### Tuning the strain normal to the plane of WB (I4_1/amd) by varying the biaxial strain in the (001) plane

Search over biaxial strain in the (001) plane for WB (I4_1/amd), target strain normal to the plane -1.2 % within 0.1 %, using PBEsol in VASP. Only -1.6, -0.8, +0.8 and +1.6 % are available as settings.

Beginning at -1.6 %: 1.5 %.

Value too high. Because a crystal that is stretched in a plane usually gets thinner across it, the search moves to +0.8 %. Result: -0.6 %.

By a linear estimate the target lies at about +1.49 %. Next run at +1.6 %, the nearest setting: -1.2 %.

Done: +1.6 % gives -1.2 %, close enough to -1.2 %, in three runs.